Screening crystals of space group P4_2/mnm for a given formation energy

Using PBE in VASP, we calculate the formation energy of 15 crystals of space group P4_2/mnm one by one until a value of -0.624 eV/atom, within 0.090 eV/atom, is found.

Earlier calculations provide the volume per atom of each candidate, listed as follows.

| candidate | volume per atom (Å³) |
|---|---|
| Al2TeO6 | 9.96 |
| Cr2TeO6 | 10.74 |
| CrCuPb2Bi | 25.12 |
| LuNi4As2 | 13.83 |
| VNi4As2 | 12.91 |
| HfFe4As2 | 13.46 |
| Ta6Mn4Al5 | 15.62 |
| Ta2VO6 | 11.74 |
| HoNi4P2 | 12.84 |
| DyNi4P2 | 12.90 |
| ScCo4Si2 | 12.47 |
| Nb8Mn2Cu5 | 15.69 |
| Nb6V4Pt5 | 16.14 |
| Zn3Co | 15.64 |
| Ti2InNi2 | 15.00 |

For crystals of space group P4_2/mnm, earlier results indicate that the formation energy is mostly higher where the volume per atom is larger. This trend guides the search.

As the first candidate, VNi4As2 has a formation energy of -0.215 eV/atom. This is above the target, so a crystal with a smaller volume per atom is next: Cr2TeO6, with 10.74 Å³. It gives -1.557 eV/atom. From the last two results, a linear estimate suggests a volume per atom of about 12.25 Å³. Among the remaining crystals, ScCo4Si2 (12.47 Å³) is closest, and its value is -0.574 eV/atom. This crystal is therefore the one sought, found after three runs.